Target: a minimum direct gap of 9.30 eV for BN (zinc blende), tolerance 0.02 eV. Variable: biaxial strain in the plane normal to [111]. Calculations: r2SCAN in the unnamed plane-wave code. Runs are available only at the following settings: 0, +1.25, +1.67 and +2.08 %.

The first run, at 0 %, gives 9.59 eV.

The first run used an end setting of the range and the result was too high. Only settings on one side remain. The next run uses +1.25 %, which gives 9.31 eV. The target of 9.30 eV is met within tolerance, and the search stops here.